The task is to find the biaxial strain in the (001) plane at which BaSrZr2O6 (Cmcm) has a volume per atom of 14.781 Å³, within 0.040 Å³. Each trial is a rigid-ion Morse calculation in LAMMPS 22 Jul 2025. Runs are available at -1.6, -0.8, 0, +0.8 and +1.6 % only, so the answer must be sought among these settings.

The first run, at +0.8 %, gives 14.709 Å³. It is known that stretching a crystal usually gives it more volume. With the present result too low, that points us towards +1.6 %, and the calculation there gives 14.909 Å³. The search therefore ends without a setting that satisfies the tolerance. Settings +0.8 % and +1.6 % are neighbours and their results bracket 14.781 Å³, yet both miss it by too much. The best we can offer is +0.8 %, with 14.709 Å³, and a linear estimate puts the target at about +1.09 %.